Search over biaxial strain in the (001) plane for ZrHfO4 (Pmmn). Target band gap: 6.106 eV within 0.020 eV. Each run is an HSE06@PBE calculation in GPAW 26.7.0. Geometry relaxation was done separately, using PBE. The choice is limited to 0, +0.8, +1.6 and +2.4 %. Runs at other settings are not possible.

Run 1, at +2.4 %: 5.770 eV. Run one was at an extreme setting. The value was below the target. Only one direction is left to search. +1.6 % was tried next. Result: 5.931 eV.

A straight line through the last two runs reaches the target at about +0.73 %. The nearest available setting is +0.8 %. It gives 6.095 eV. The value is within the tolerance. The target was 6.106 eV. Runs made: three runs.